**A search among crystals that contain magnesium for a given formation energy**

Among 13 crystals that contain magnesium, one with a formation energy of -1.78 eV/atom, within 0.07 eV/atom, is sought. Calculations with r2SCAN in VASP 6.6.1 are run one candidate at a time.

For each candidate, earlier calculations provide the mean nearest-neighbour distance. These values are given in the table.

| candidate | mean nearest-neighbour distance (Å) |
|---|---|
| MgAu (NiAs type) | 2.741 |
| CaMg3O4 (Pm-3m) | 2.200 |
| MgZn2CdO4 (R3m) | 1.986 |
| MgMn6GeSn5 (P6mm) | 2.773 |
| CaMg2S3 (P-3m1) | 2.654 |
| Mg3Zn2Se2S3 (Cm) | 2.398 |
| Mg4PbSb2P2 (P4/mmm) | 2.679 |
| Mg5CdSe4S2 (Cm) | 2.497 |
| NaMg5 (P-62m) | 3.197 |
| Mg2Co3O5 (Imm2) | 1.931 |
| Mg2TaN3 (C2/m) | 2.129 |
| Mg3CdSe4 (Cm) | 2.581 |
| MgAlB4 (Immm) | 1.970 |

Among crystals that contain magnesium, a larger mean nearest-neighbour distance mostly goes with a higher formation energy. This follows from earlier results and guides the search. We start with MgMn6GeSn5, which gives -0.04 eV/atom. Too high. A crystal with a smaller mean nearest-neighbour distance is next. MgZn2CdO4 has 1.986 Å and gives -1.81 eV/atom. The value fits the target within the tolerance. The search ends after two runs.